Using SIESTA 5.4.2 with PBEsol, we calculate the maximum atomic spin moment of 10 crystals with the Heusler structure one at a time until one comes within 0.100 μB of 4.187 μB. From earlier calculations, we have the following values of density of states near the Fermi level for the candidates.

```
candidate  DOS within 0.2 eV of the Fermi level (states/eV per atom)
MnPd2Sb                                                         0.39
CrRu2Si                                                         0.39
MnGaPd2                                                         0.48
MnNi2Sn                                                         0.63
MnGaNi2                                                         0.67
FeRu2Sn                                                         0.64
MnGaPt2                                                         0.50
MnAlCu2                                                         0.33
NiPt2Ru                                                         1.29
CrAlRu2                                                         0.80
```

Earlier work on crystals with the Heusler structure suggests a helpful rule for them: where the density of states near the Fermi level is higher, the maximum atomic spin moment is mostly smaller. This guides the choice.

1. Our first calculation, for MnGaPd2, yields 3.926 μB.
2. The last result is too low, which points to a crystal with a lower density of states near the Fermi level. For MnPd2Sb, with 0.39 states/eV per atom, we get 4.128 μB.

It therefore matches the target of 4.187 μB, and the search is complete.